### Share of Si replaced by Ge as a means of fixing the density of Si5C3 (P-43m)

Aim: to find the share of Si replaced by Ge at which the density of Si5C3 (P-43m) reaches 5.70 g/cm³, within 0.10 g/cm³. Method: PET-OMat-S calculations in UPET 0.3.1. Only the settings 0, 40, 60, 80 and 100 % are available for the calculations.

An initial run at 40 % returns 4.07 g/cm³. The value falls short of the target, and one run does not show which way to go, so 80 % is tried next. It gives 5.09 g/cm³. The step went in the right direction but not far enough, so the next run is at 100 %, further on. It gives 5.63 g/cm³. That lies within the tolerance, and no further runs are needed.